The aim is to find, among 11 films with (11-20) faces, one whose ionisation energy is 6.10 eV to within 0.06 eV. Each candidate is calculated in turn with rSCAN, using GPAW. We took structures that had already been relaxed with PBEsol.

For each candidate, the band gap from earlier calculations is as follows.

<table>
<tr><th>candidate</th><th>crystal structure</th><th>film</th><th>band gap (eV)</th></tr>
<tr><td>InN(11-20)</td><td>wurtzite</td><td>5.3 Å</td><td>0.61</td></tr>
<tr><td>Ge(11-20)</td><td>P6_3/mmc</td><td>10.0 Å, H-capped</td><td>1.33</td></tr>
<tr><td>CsNbF6(11-20)</td><td>R-3</td><td>8.0 Å</td><td>6.16</td></tr>
<tr><td>Zn3Te2S(11-20)</td><td>P3m1</td><td>6.2 Å</td><td>2.06</td></tr>
<tr><td>AlGa2AsP2(11-20)</td><td>P3m1</td><td>5.9 Å</td><td>0.57</td></tr>
<tr><td>AlP(11-20)</td><td>wurtzite</td><td>11.6 Å</td><td>2.14</td></tr>
<tr><td>GaP(11-20)</td><td>wurtzite</td><td>9.6 Å</td><td>1.88</td></tr>
<tr><td>CdSnAs2(11-20)</td><td>R-3m</td><td>4.0 Å</td><td>1.35</td></tr>
<tr><td>InCuTeS(11-20)</td><td>R3m</td><td>4.2 Å</td><td>1.35</td></tr>
<tr><td>SiGe(11-20)</td><td>R-3m</td><td>5.9 Å, H-capped</td><td>1.73</td></tr>
<tr><td>AlWN2(11-20)</td><td>P3m1</td><td>5.9 Å</td><td>0.45</td></tr>
</table>

Earlier results for films with (11-20) faces show that those with a larger band gap mostly have a higher ionisation energy, which helps choose where to look next.

First up is AlGa2AsP2(11-20), with an ionisation energy of 5.68 eV.

Too low a value calls for a larger band gap. The candidate Ge(11-20), with 1.33 eV, is calculated next and gives 4.70 eV.

With Ge(11-20), the result went the wrong way despite the rule of thumb. The band gap is not the whole story, but we continue. Since the value is too low, the next candidate is AlP(11-20), whose band gap is larger (2.14 eV). Result: 6.11 eV.

This crystal meets the requirement, which finishes the search after three runs.